At which strain along [001] under uniaxial stress does K2SiF6 (Fm-3m) attain a uniaxial stress of 0.17 GPa (tolerance 0.04 GPa)? This is addressed with PBE+D3 calculations performed in GPAW. Calculations are available only at the following settings: -1.6, -0.8, +0.8 and +1.6 %.

The first run, at -1.6 %, gives -0.37 GPa.

It is known that more stretching needs more tensile stress. As the value so far is too low, the search moves to +0.8 %, which gives 0.18 GPa.

This lies within the tolerance, and the search ends.